We want to find the biaxial strain in the (001) plane at which ZrHf2TiO8 (C2/m) has a band gap of 2.44 eV, give or take 0.01 eV. To find it, we run PBEsol in CP2K 2026.2. Before these calculations, the crystal structures had already been relaxed with PBE. We can only run the calculation at a fixed set of settings, namely -2.25, -1.5, -0.75 and 0 %.

We start at 0 % and get 2.38 eV. So the opening run was at the edge of the range, and it gave too low a value. There is no room to go further out, which means every remaining candidate is on one side. We take -0.75 % next and get 2.42 eV. That step went the right way, but not far enough, so we go further, to -1.5 %. It gives 2.44 eV. That meets the target of 2.44 eV within the tolerance. The search took three runs in total.